The following runs, performed with PBE in SIESTA, seek the share of Sc replaced by Al that brings the volume per atom of ScN (rock salt) to 10.819 Å³, with a tolerance of 0.200 Å³. Calculations are available only at the following settings: 0, 25, 50, 75 and 100 %.

A first calculation at 0 % returns 11.528 Å³. At the extreme setting used first, the value was too high. This leaves only the settings on one side to be tried. The run at 50 % gives 10.221 Å³. Linear estimation from the two latest results suggests a setting of about 27 %. The nearest one available, 25 %, returns 10.908 Å³. This lies within the tolerance around the target of 10.819 Å³, and the search ends after three runs.